For LiGaS2 (P-3m1), I searched for the thickness of a film with (10-10) faces that gives an electron affinity of 4.739 eV within 0.010 eV, using calculations with PW91 in VASP. For the geometry of each crystal I used structures relaxed earlier with PBEsol. My calculations are limited to the settings 9.2, 12.2, 15.3 and 18.3 Å.

I started at 12.2 Å and got 4.860 eV. Since the result was too high and a single run did not show the direction, I ran a second calculation at 9.2 Å, which gave 4.743 eV. The result is within the tolerance, which ended the search after two runs.